Among 11 films that contain arsenic, one is wanted with an ionisation energy of 5.36 eV, give or take 0.04 eV. The ionisation energy comes from r2SCAN calculations in the unnamed code, run for one candidate at a time.

From earlier calculations, the candidates have the following values of mean nearest-neighbour distance.

| candidate | crystal structure | film | mean nearest-neighbour distance (Å) |
|---|---|---|---|
| Ga3InSb2As2(11-20) | P3m1 | 4.3 Å | 2.4765 |
| Al3As2P(11-20) | P3m1 | 6.0 Å | 2.3858 |
| KAg2AsO4(100) | I-42m | 11.8 Å | 1.9686 |
| AlIn4Sb3As2(11-20) | R3m | 4.5 Å | 2.6295 |
| In5AsP4(11-20) | R3m | 6.4 Å | 2.5447 |
| Al3SbAs2(11-20) | P3m1 | 10.3 Å | 2.4745 |
| GaInBiAs(11-20) | R3m | 13.2 Å | 2.5666 |
| BAs(110) | zinc blende | 10.2 Å | 2.0383 |
| FeAsSe(001) | P2_1/c | 10.8 Å | 2.2872 |
| Ba2MgAs2(100) | Cmc2_1 | 4.5 Å | 2.7976 |
| Al4GaAsP4(11-20) | R3m | 5.8 Å | 2.3460 |

As a guide, earlier results show that films that contain arsenic with a larger mean nearest-neighbour distance mostly have a lower ionisation energy.

First up is Ga3InSb2As2(11-20), with a result of 5.48 eV. Since the result is above the target, a crystal with a larger mean nearest-neighbour distance comes next. In5AsP4(11-20), at 2.5447 Å, gives 5.36 eV. That is close enough to 5.36 eV, which makes this the crystal the search was after.